### Search among films with (100) faces for a set electron affinity

Target: an electron affinity of 3.30 eV, within 0.06 eV, for one of 10 films with (100) faces. Calculations are done one at a time with HSE06@PBE in GPAW. All calculations start from structures relaxed with r2SCAN. Each candidate already has a calculated band gap. These are:

| candidate | crystal structure | film | band gap (eV) |
|---|---|---|---|
| Cd6TeS5(100) | C2 | 18.9 Å | 1.9 |
| CaLi2SiO4(100) | I-42m | 7.6 Å | 5.4 |
| MgZn2Te3(100) | Imm2 | 6.5 Å | 2.5 |
| CdHgS2(100) | Pca2_1 | 10.8 Å | 1.9 |
| Pb4Te3S(100) | C2/m | 21.8 Å | 1.2 |
| Si3Sn(100) | P2/m | 17.1 Å, H-capped | 0.9 |
| Cd3TeSeS(100) | Imm2 | 4.4 Å | 2.4 |
| Zn4TeSe2S(100) | I-42m | 5.7 Å | 3.1 |
| SiGeO4(100) | Cmmm | 6.1 Å | 5.2 |
| CaLaAlO4(100) | I4mm | 3.7 Å | 4.5 |

For films with (100) faces, earlier results link a larger band gap with a smaller electron affinity in most cases. Candidates are picked with this in mind.

Beginning with Cd6TeS5(100) gives 4.34 eV.

Since the value is too high, a crystal with a larger band gap is chosen next. This is Zn4TeSe2S(100), with 3.1 eV, and it gives 3.34 eV.

Match found. The search ends with this crystal.